We looked for a crystal with a shear modulus of 41.93 GPa, give or take 4.00 GPa, among 13 crystals that contain nitrogen. Candidates were calculated one by one with PET-OMat-S in UPET.

Earlier calculations have already provided the formation energy for all candidates. They are:

| candidate | formation energy (eV/atom) |
|---|---|
| Al5Ga3As5N3 (Cm) | -0.37 |
| In2SN (R-3m) | 0.02 |
| ZnInSiN3 (Cc) | -0.51 |
| B5As2N3 (Imm2) | -0.21 |
| ZrHf2Ti5N4 (Amm2) | -1.32 |
| TaMo3N2 (C2/m) | -0.42 |
| AlGa6P4N3 (R3m) | -0.28 |
| Ti4NbN5 (R-3m) | -1.61 |
| Zr3Hf2CN4 (I4mm) | -1.66 |
| Sc2AlGa2N5 (R3m) | -1.00 |
| HfTiNbN3 (P3m1) | -1.51 |
| Ba2CaN2 (I4/mmm) | -0.29 |
| Zr3VN4 (Cmmm) | -1.56 |

The choice is guided by earlier results for crystals that contain nitrogen, where the shear modulus is mostly lower when the formation energy is higher.

1. Starting with Ti4NbN5, we get 142.23 GPa.
2. Too high. We move to a higher formation energy and try B5As2N3 (-0.21 eV/atom), which gives 163.77 GPa.
3. B5As2N3 didn't behave as the rule of thumb suggests, and the result drifted from the target. Other factors besides the formation energy matter here, and we keep going. Since that is too high, we pick In2SN, whose formation energy is higher at 0.02 eV/atom. Its result is 42.22 GPa.

That fits, so the search stops with this crystal.